For BiVO4 (I4_1/amd), the strain along [001] under uniaxial stress is sought at which the volume per atom comes to 14.30 Å³, with a tolerance of 0.01 Å³. The runs are PBEsol calculations performed in Quantum ESPRESSO. Runs can be performed at 0, +0.75, +1.5 and +2.25 % and at no other settings.

A first calculation at 0 % gives 14.24 Å³. The current value is too low. It is known that stretching a crystal usually gives it more volume. The search therefore moves to +1.5 %, which yields 14.30 Å³. With this result inside the tolerance, the search ends.